Candidates come from a set of 9 crystals of space group R3c, and PBEsol calculations in SIESTA 5.4.2 give the band gap of each in turn until one reaches 0.8 eV, within 0.2 eV.

From earlier calculations, the formation energy of every candidate is already known:

| candidate | formation energy (eV/atom) |
|---|---|
| TaAgS3 | −0.623 |
| RuBiO3 | −1.067 |
| LaWN3 | −1.400 |
| VAgS3 | −0.465 |
| ScAlO3 | −3.421 |
| LuAlO3 | −3.508 |
| ZnGeO3 | −1.564 |
| AlFeO3 | −2.174 |
| NbAgS3 | −0.593 |

The search draws on earlier results for crystals of space group R3c, which show that a higher formation energy mostly comes with a smaller band gap. A calculation on ScAlO3 opens the search and returns 4.7 eV. Since the value is too high, the next choice is LaWN3, with a higher formation energy of −1.400 eV/atom. The calculation returns 0.9 eV. This crystal is the one the search looks for, so the search ends here.